We search 14 crystals of space group Pnma for a maximum zone-centre phonon frequency without LO shift of 282.25 cm⁻¹, within 10.00 cm⁻¹. Each candidate is calculated in turn with HSE06 in the unnamed plane-wave code.

The following table gives the mean nearest-neighbour distance of every candidate. The values come from earlier calculations.

```json
[
  {"candidate": "LaLuSe3", "mean nearest-neighbour distance (Å)": 2.81},
  {"candidate": "Sc2Se3", "mean nearest-neighbour distance (Å)": 2.75},
  {"candidate": "CsBaBr3", "mean nearest-neighbour distance (Å)": 3.31},
  {"candidate": "CsSrBr3", "mean nearest-neighbour distance (Å)": 3.16},
  {"candidate": "TiSi", "mean nearest-neighbour distance (Å)": 2.47},
  {"candidate": "PtSi", "mean nearest-neighbour distance (Å)": 2.41},
  {"candidate": "SnS", "mean nearest-neighbour distance (Å)": 2.62},
  {"candidate": "CsPbBr3", "mean nearest-neighbour distance (Å)": 3.13},
  {"candidate": "NiGe", "mean nearest-neighbour distance (Å)": 2.32},
  {"candidate": "CsGeBr3", "mean nearest-neighbour distance (Å)": 2.90},
  {"candidate": "CsSnBr3", "mean nearest-neighbour distance (Å)": 3.05},
  {"candidate": "LaLuS3", "mean nearest-neighbour distance (Å)": 2.69},
  {"candidate": "RuSi", "mean nearest-neighbour distance (Å)": 2.44},
  {"candidate": "LaLuO3", "mean nearest-neighbour distance (Å)": 2.24}
]
```

The choice is guided by earlier results for crystals of space group Pnma. In these, the maximum zone-centre phonon frequency without LO shift is mostly lower where the mean nearest-neighbour distance is larger.

We start with CsSnBr3, which gives 181.92 cm⁻¹. The value is below the target, so we pick a smaller mean nearest-neighbour distance. LaLuSe3 has 2.81 Å and gives 206.42 cm⁻¹. Too low. Next is LaLuS3, whose mean nearest-neighbour distance is smaller at 2.69 Å. The result is 347.57 cm⁻¹. Drawing a straight line through the last two results gives a mean nearest-neighbour distance near 2.75 Å. Next is Sc2Se3, with 2.75 Å. It gives 282.82 cm⁻¹. This crystal matches the target. No further candidates are needed.